### Selection of crystals that contain indium by effective hole mass

r2SCAN+rVV10 calculations in the unnamed plane-wave code are used to find, among 10 crystals that contain indium, one with an effective hole mass of 0.091 mₑ. A result within 0.010 mₑ counts as a match. Candidates are calculated one by one. The table lists the band gap of each candidate, taken from earlier calculations.

```
candidate   structure  band gap (eV)
Al3GaInAs5        R3m            1.0
In4SeS3           R3m            1.0
Sc4InN5          C2/m            1.1
In6SbAs2P3       P31m            0.3
Ga2In3P5        I-4m2            1.3
GaInSeS         P-6m2            1.1
AlGaIn4N6          Cm            0.7
AlInS3            R3c            2.3
Ga3InSe4         P3m1            1.1
In4Se3S          P3m1            0.9
```

The choice is guided by earlier results for crystals that contain indium. In these, a larger band gap mostly comes with a larger effective hole mass.

1. Sc4InN5 is calculated first. It gives 0.545 mₑ.
2. This is too high. A crystal with a smaller band gap is next: In6SbAs2P3, with 0.3 eV. It gives 0.096 mₑ.

This crystal is the match. The search took two runs.